The question was at which pressure the lattice thermal conductivity at 300 K of GeO2 (rutile) would be 51.9 W/(m K), with a tolerance of 0.6 W/(m K). It was answered by runs with PBEsol in VASP 6.6.1. Calculations could be carried out only at 0, 3, 6 and 9 GPa.

Starting at 0 GPa, the calculation returned 40.5 W/(m K). The value from the first run was too low, and that run had already used a setting at the limit of the range. This left settings on one side only. The run with 6 GPa gave 48.6 W/(m K).

A linear estimate from the last two runs gave about 8.4 GPa, and the calculation was therefore made at 9 GPa, the nearest setting, yielding 51.9 W/(m K). The result lay within the tolerance around the target of 51.9 W/(m K), so no further run was made.